The aim is to find the strain along [0001] under uniaxial stress at which the mean nearest-neighbour distance of NbAl10W (R-3) equals 2.6858 Å to within 0.0030 Å. Calculations were performed with r2SCAN in VASP. Calculations are available only at -2, -1, 0, +1 and +2 %.

The first run, at 0 %, gives 2.7113 Å. It is known that stretching a crystal usually moves its atoms apart. As the value so far is too high, the next run used −1 % and yielded 2.6990 Å. Drawing a straight line through the last two points places the target at about −2.1 %. The run at −2 %, the nearest available setting, gives 2.6864 Å. This is within the tolerance, and the search ends after three runs.